### Finding the biaxial strain in the (0001) plane that gives ScInN2 (P3m1) a target minimum optical phonon frequency

The goal is a minimum optical phonon frequency of 106.8 cm⁻¹, within 0.8 cm⁻¹, for ScInN2 (P3m1), and the setting we vary is the biaxial strain in the (0001) plane. All runs use revPBE+D3(BJ)-ATM in the unnamed code. Only the settings -3, -2, -1 and 0 % are available for runs, so the search is limited to these.

At -1 %, the first calculation yields 112.6 cm⁻¹. Because the result is too high and the trend is not yet known, a second calculation follows at 0 %, with 117.9 cm⁻¹. A straight line through the last two runs reaches the target at about -2.1 %. The nearest available setting is -2 %, and it gives 107.1 cm⁻¹. The result is within the tolerance, which completes the search after three runs.

The runs discussed so far are summarised below, from first to last.

```
strain (%),min. optical phonon at Γ (cm⁻¹)
-1,112.6
0,117.9
-2,107.1
```